I want to find, among 12 crystals that contain cadmium, one with a reflectance at 589 nm of 48.0 %, within 2.0 %. I compute the candidates one after another with PBEsol in GPAW. Before starting, I collect the known band gap of each candidate from earlier calculations in a table.

```
candidate                  band gap (eV)
ZnCdW2Se8 (P2)                       0.0
NaCdF3 (cubic perovskite)            2.4
Cd2Cu2AsP (P-6m2)                    0.0
Mg3Cd5Si4 (P-43m)                    0.0
CdWSe4 (Pnc2)                        0.0
CdPbP2 (P-4m2)                       0.0
CdCu2SiTe4 (I-42m)                   0.4
CdO (rock salt)                      0.0
RbCdF3 (cubic perovskite)            3.0
CsCdF3 (cubic perovskite)            3.2
CdCu2SiTe4 (Ama2)                    0.2
Mg4ZnCdO6 (P-3m1)                    2.2
```

In earlier results for crystals that contain cadmium, the ones with a larger band gap have mostly shown a lower reflectance at 589 nm. This guides which candidate I try next.

I begin with CsCdF3 and obtain a reflectance at 589 nm of 6.4 %. Since the result falls short of the target, I choose CdCu2SiTe4 (I-42m), with a smaller band gap of 0.4 eV. It yields 35.0 %. The last value is too low. I continue with ZnCdW2Se8, whose band gap of 0.0 eV is smaller, and get 48.8 %. This is the crystal sought. The search is complete.